At what pressure does the band gap of LuNbO4 (P-4m2) come to 1.264 eV? A result within 0.007 eV is accepted, and each run is made with WC in FLEUR MaX-R8.1. The crystal structures had been relaxed with r2SCAN before these calculations were made. Calculations can be carried out at the following settings only: 0, 4, 8, 12 and 16 GPa.

The search is begun at 8 GPa, where 1.327 eV is found.

As the result lies too high and one run gives no direction, a second calculation is carried out at 16 GPa. It yields 1.262 eV.

This is within the tolerance, and the search is ended.

If the results are interpolated, exactly 1.264 eV is expected at about 15.75 GPa.